This search looks for the strain along [001] under uniaxial stress that gives YRu2P2 (I4/mmm) a transverse strain of −0.401 %, to within 0.040 %. Each run is a PBE calculation in the unnamed plane-wave code. Calculations are available only at -2, -1, +1 and +2 %.

The first run, at −2 %, gives 0.423 %.

The result so far was too high. Since a crystal that is stretched in one direction usually shrinks across it, the next run used −1 %. It gave 0.206 %.

By a linear estimate, the target lies at about +1.8 %. The run is made at +2 %, the nearest possible setting. It yields −0.373 %.

This is close enough to the target. The search took three runs in all.